I looked for the pressure at which the mean nearest-neighbour distance of Co3RuSi8 (R-3m) reaches 2.2819 Å, within 0.0010 Å, by calculating it with r2SCAN in the unnamed plane-wave code. Only 0, 2.5, 5 and 7.5 GPa can be used as settings.

Starting at 5 GPa, I obtain 2.2724 Å. At this point the result was too low. It is known that pressure usually brings the atoms closer together, so the next run used 0 GPa and gave 2.2907 Å. A straight line through the last two runs reaches the target at about 2.4 GPa. The nearest available setting is 2.5 GPa, which gives 2.2812 Å. This is within the tolerance of the target, so I stopped the search here.